I tried to determine the biaxial strain in the (0001) plane at which CoPtSeO (R3m) reaches a Fermi velocity of 3.07 ×10⁵ m/s, allowing a deviation of 0.01 ×10⁵ m/s. All runs were done with PBEsol in VASP 6.6.1. My calculations are limited to the settings -0.8, 0, +0.8 and +1.6 %.

My first run, at −0.8 %, gave 3.05 ×10⁵ m/s.

I began with the extreme setting, but the value it gave was too low. All remaining settings lay on one side of it. With +0.8 % I obtained 3.15 ×10⁵ m/s.

The target lay between the results at −0.8 % and +0.8 %, so I tried 0 %, which lies between them. It gave 3.11 ×10⁵ m/s.

I found no setting that works. The neighbouring settings −0.8 % and 0 % give results on either side of 3.07 ×10⁵ m/s, yet both are outside the tolerance. Of the two, −0.8 % comes closest with 3.05 ×10⁵ m/s, and a linear estimate puts the target at about −0.53 %.